Among crystals of space group P4mm, one crystal with the wanted longitudinal speed of sound

The task is to find, among 14 crystals of space group P4mm, one whose longitudinal speed of sound equals 5.797 km/s to within 0.080 km/s. Candidates are calculated one after another with PET-OMat-S, using UPET.

Each candidate's mean nearest-neighbour distance is known from earlier work of this kind and is shown in the following table.

\begin{tabular}{lr}
\hline
candidate & mean nearest-neighbour distance (Å) \\
\hline
TaInCoRu & 2.68 \\
MnFeCo3Pt3 & 2.54 \\
CuPtIrRu & 2.66 \\
TiGaNiRu & 2.58 \\
MnFe2Ni5Pd4 & 2.57 \\
Hf2TiVN4 & 2.09 \\
TiNbCr2N2 & 2.04 \\
HfFeCo3Ni3 & 2.49 \\
MnFe3Pd2Pt2 & 2.69 \\
Ru4AsP & 2.31 \\
Fe3CoNiPt & 2.51 \\
TiAlWMo & 2.73 \\
TaAlCoNi & 2.52 \\
MnFe4Co2Ni3 & 2.48 \\
\hline
\end{tabular}

For crystals of space group P4mm, earlier work suggests a general tendency: where the mean nearest-neighbour distance is larger, the longitudinal speed of sound is mostly lower. The search makes use of this.

1. Calculated first, MnFe4Co2Ni3 has a longitudinal speed of sound of 5.373 km/s.
2. Since the value is too low, the next candidate should have a smaller mean nearest-neighbour distance. Ru4AsP, with 2.31 Å, gives 5.812 km/s.

This crystal fulfils the requirement, and no further candidates need to be examined.